Which of 11 crystals of four elements had a formation energy of -0.801 eV/atom, within 0.090 eV/atom? To find out, we calculated the formation energy of one candidate at a time, using r2SCAN in VASP 6.6.1.

The following table shows the mean nearest-neighbour distance for each candidate, taken from earlier calculations.

| candidate | mean nearest-neighbour distance (Å) |
|---|---|
| Hf2WSiO8 (R3m) | 1.7770 |
| MgZn4CdO6 (Cm) | 1.9804 |
| YScAl2As4 (I4/mmm) | 2.7329 |
| Hg4PbSe2S3 (I4mm) | 2.6820 |
| SrMnSbF (P4/nmm) | 2.6311 |
| Sr2NbFeO6 (P4/mmm) | 2.1089 |
| Hf3Nb5C2N6 (Amm2) | 2.1989 |
| Zn3CdHg2Se6 (Cm) | 2.5069 |
| Ta2WMoP4 (P3m1) | 2.4857 |
| TiMoCN (Pm) | 2.0896 |
| SrAu2SiS4 (I222) | 2.3059 |

Our choice was guided by earlier results for crystals of four elements. In those, a larger mean nearest-neighbour distance had mostly come with a higher formation energy.

The first candidate was Hg4PbSe2S3, and its formation energy came out as -0.156 eV/atom. Too high. We moved to a crystal with a smaller mean nearest-neighbour distance and chose Ta2WMoP4, at 2.4857 Å. Its result was -0.764 eV/atom. Since this matched the target of -0.801 eV/atom closely enough, we had found the crystal we wanted.